For InN (zinc blende), the minimum direct gap is to be brought to 1.197 eV, within 0.030 eV, by varying the thickness of a film with (110) faces. Calculations with LDA in CP2K supply the values. Results can be obtained at 3.6, 5.4, 7.1 and 8.9 Å, but not at intermediate settings.

At 7.1 Å, the starting point, the result is 0.683 eV. The value is below the target, but the direction of change is not yet known. At 8.9 Å, a second run gives 0.511 eV.

That step moved away from the target, so the search turns to 5.4 Å, on the opposite side. The result is 0.755 eV. The direction was right and the step too short. At 3.6 Å, further on, the value is 1.190 eV. The target is reached at 3.6 Å, which gives 1.190 eV.

All runs are collected in the following table, in chronological order.

| thickness (Å) | minimum direct gap (eV) |
|---|---|
| 7.1 | 0.683 |
| 8.9 | 0.511 |
| 5.4 | 0.755 |
| 3.6 | 1.190 |